**Searching among crystals that contain oxygen for a particular volume per atom**

My aim was a crystal with a volume per atom of 13.745 Å³, within 0.200 Å³, chosen from 11 crystals that contain oxygen. I calculated each candidate's volume per atom in turn with PET-OMAD-S in UPET.

The table gives the mean atomic mass of each candidate, which I knew beforehand:

| candidate | structure | mean atomic mass (u) |
|---|---|---|
| TaVO5 | P2_1/m | 44.56 |
| TiO2 | I4_1/amd | 26.62 |
| CrWO6 | P4/mbm | 41.48 |
| Mg2SiO4 | Imma | 20.10 |
| CrWO6 | Cmm2 | 41.48 |
| TiPbTeO2 | I4mm | 82.93 |
| Li2TaNbO6 | R-3 | 38.37 |
| ReW3O12 | Im-3m | 58.11 |
| Ta2PbO6 | P-31m | 73.90 |
| TaNbO5 | Pm | 50.55 |
| Cu7AgO4 | P2/m | 51.39 |

For crystals that contain oxygen, earlier results show a clear tendency: a higher mean atomic mass mostly comes with a larger volume per atom. I let this guide the choice. The search opens with TiPbTeO2, whose volume per atom turns out to be 17.127 Å³. Since the value is too high, I chose Cu7AgO4, with a mean atomic mass of 51.39 u, which is lower. The result is 13.031 Å³. The linear estimate from the last two results is a mean atomic mass of about 56.89 u. ReW3O12, with 58.11 u, is nearest among those left and gives 13.641 Å³. With this, the search is over: this crystal is the one I was after.